ZnO (wurtzite): the biaxial strain in the (0001) plane required for a given density

For ZnO (wurtzite), the biaxial strain in the (0001) plane was sought at which the density equals 5.755 g/cm³, within 0.004 g/cm³. The answer was obtained from PBEsol calculations in VASP 6.6.1. Calculations are restricted to the settings -1.5, -1, -0.5 and 0 %, and no others can be run.

A first run was made at 0 % and gave 5.698 g/cm³. The run so far gave a value that is too low, and stretching a crystal usually lowers its density. This points towards −1 %, which was run next and gave 5.756 g/cm³. With this result the target of 5.755 g/cm³ is reached within the tolerance, and the search was ended after two runs.